The question considered is which of 12 crystals of space group Cm reaches an effective hole mass of 0.92 mₑ, with a tolerance of 0.05 mₑ. The effective hole mass is computed candidate by candidate, with r2SCAN in VASP. Before the present calculations, each structure was relaxed with PBEsol. For reference, the band gaps of the candidates, taken from earlier calculations, are as follows.

\begin{tabular}{lr}
\hline
candidate & band gap (eV) \\
\hline
AlIn3SbAsP2 & 0.3 \\
GaAl3N4 & 4.1 \\
YAl2InN4 & 1.9 \\
AlGa2In2As5 & 0.8 \\
SiGe3Sn2N8 & 1.6 \\
ScGa2N3 & 2.6 \\
Al2GaSb2As & 1.1 \\
Si6GeSn5 & 0.4 \\
Ga2BiN3 & 0.8 \\
Al5SbAs3P & 1.3 \\
AlIn2AsP2 & 1.5 \\
Ge2Bi2Te4Se & 0.4 \\
\hline
\end{tabular}

Earlier results for crystals of space group Cm show that those with a larger band gap mostly have a larger effective hole mass. This guides the choice of the next candidate.

The search starts with Al5SbAs3P, which gives 0.36 mₑ. Too low, so the search moves to a larger band gap. ScGa2N3, with 2.6 eV, gives 0.88 mₑ. The result is close enough to 0.92 mₑ, so this is the crystal that was looked for. The search took two runs.